Which of the 13 crystals that contain titanium has a band gap of 2.5 eV? A result within 0.1 eV is accepted, and the band gap is obtained for each candidate separately from revPBE calculations in ABINIT. The calculations were performed on structures previously relaxed with PBE.

The following table gives the known mean atomic mass of every candidate.

<table>
<tr><th>candidate</th><th>structure</th><th>mean atomic mass (u)</th></tr>
<tr><td>HfTi3CN3</td><td>R3m</td><td>47.02</td></tr>
<tr><td>MgTiO3</td><td>R-3</td><td>24.03</td></tr>
<tr><td>HfTiPb2O6</td><td>P4mm</td><td>73.68</td></tr>
<tr><td>ZrHfTiSiO8</td><td>I-4m2</td><td>39.47</td></tr>
<tr><td>TiO2</td><td>P3_121</td><td>26.62</td></tr>
<tr><td>BaSrTiPbO6</td><td>Pmm2</td><td>57.60</td></tr>
<tr><td>TiNi</td><td>CsCl type</td><td>53.28</td></tr>
<tr><td>TiVW</td><td>Imma</td><td>94.22</td></tr>
<tr><td>Ti2GeO6</td><td>C222</td><td>29.37</td></tr>
<tr><td>TiW</td><td>CsCl type</td><td>115.85</td></tr>
<tr><td>HfTiSi2O8</td><td>I-4m2</td><td>34.21</td></tr>
<tr><td>BaSrTi2O6</td><td>Fm-3m</td><td>41.67</td></tr>
<tr><td>Sr3Ti2O7</td><td>I4/mmm</td><td>39.22</td></tr>
</table>

Earlier results for crystals that contain titanium show that those with a higher mean atomic mass mostly have a smaller band gap. This is used to guide the choice of the next candidate.

TiNi is calculated first. The result is 0.0 eV. The value lies below the target. A candidate with a lower mean atomic mass is therefore needed, and MgTiO3, with 24.03 u, is calculated, giving 3.6 eV. Drawing a straight line through the two most recent results places the target near a mean atomic mass of 32.97 u. The candidate closest to this is HfTiSi2O8 (34.21 u), which yields 2.6 eV. The search is concluded here, as this crystal gives the required value.